**The c-axis phonon-limited resistivity at 300 K of crystals of space group I4/mmm and the search for a target value**

Which of 9 crystals of space group I4/mmm has a c-axis phonon-limited resistivity at 300 K of 4.9 μΩ cm, within 1.0 μΩ cm? To answer this, we run PBEsol calculations in the unnamed plane-wave code, one candidate at a time.

Earlier calculations supply the Drude plasma energy for all candidates, and I list them here.

| candidate | Drude plasma energy (eV) |
|---|---|
| Hf2Pd | 4.721 |
| Cu2Ag | 8.545 |
| Pd3Mo | 4.697 |
| InNi2Cu | 5.984 |
| VMo2 | 7.421 |
| Zr3CN2 | 6.514 |
| Ta2Mo3 | 7.241 |
| Ta2NbC3 | 6.992 |
| MoSi2 | 2.425 |

The choice follows a trend from earlier results. In crystals of space group I4/mmm, the c-axis phonon-limited resistivity at 300 K is mostly lower when the Drude plasma energy is higher. The first candidate is Pd3Mo, and its c-axis phonon-limited resistivity at 300 K is 36.2 μΩ cm. To bring the result down, we look for a crystal with a higher Drude plasma energy. Cu2Ag, at 8.545 eV, gives 2.4 μΩ cm. With the result below the target, we turn to a lower Drude plasma energy. The candidate VMo2 has a Drude plasma energy of 7.421 eV and gives 5.0 μΩ cm. The result falls within the tolerance, so this is the crystal the search is after.